## Searching crystals that contain oxygen for a target Young's modulus

This entry looks for a Young's modulus of 257 GPa, to within 8 GPa, among 11 crystals that contain oxygen, calculating one candidate at a time with MACE-MPA-0+D3(BJ) in MACE.

Earlier calculations already give the volume per atom of every candidate, listed below.

| candidate | structure | volume per atom (Å³) |
|---|---|---|
| CaAlGa3O7 | P1 | 13.445 |
| ScAl2Ag3O6 | C2/m | 12.054 |
| HfSi2SnO8 | I-4m2 | 10.821 |
| Na2ZnPbO4 | C222_1 | 15.843 |
| LaYAl2O6 | Imm2 | 10.618 |
| KLiTa2O6 | Cmmm | 12.432 |
| Zn2Al2CdO6 | R3m | 11.268 |
| LiAuO | I4/mmm | 13.130 |
| HfSi2GeO8 | P-1 | 9.292 |
| Ce3ZrO8 | C2/m | 12.802 |
| HfGeO4 | P2_1/c | 10.940 |

For crystals that contain oxygen, past results show a larger volume per atom usually together with a lower Young's modulus. Candidates are picked accordingly.

Starting with Ce3ZrO8, the result is 185 GPa. The result lies below the target, so the search moves to a smaller volume per atom. ScAl2Ag3O6, at 12.054 Å³, gives 166 GPa. This goes the wrong way, with ScAl2Ag3O6 further from the target than the previous candidate. More than volume per atom matters here, and the search carries on. With the value too low, LaYAl2O6 comes next for its smaller volume per atom of 10.618 Å³, and it gives 284 GPa. The two most recent results, joined by a straight line, point to a volume per atom of roughly 10.947 Å³. HfGeO4, with 10.940 Å³, is the nearest remaining candidate, and its calculation gave 258 GPa. This is the crystal we were looking for, so the search stops here.